Using the share of Nb replaced by Ta to bring the lattice parameter a of Nb3B2 (P4/mbm) to a chosen value

We wanted to find the share of Nb replaced by Ta at which Nb3B2 (P4/mbm) had a lattice parameter a of 6.2111 Å, give or take 0.0009 Å. For that we ran PET-OMat-S in UPET. Only the settings 0, 33.3, 66.7, 83.3 and 100 % are admissible for the calculations.

To begin with we ran at 33.3 %, and the result was 6.2189 Å. Since the result was too high and one run said nothing about the direction, the next run went at 83.3 %. It came out at 6.2105 Å.

That was within the tolerance, so we stopped there. Interpolating between the runs, we found that exactly 6.2111 Å would have been reached at about 79.7 %.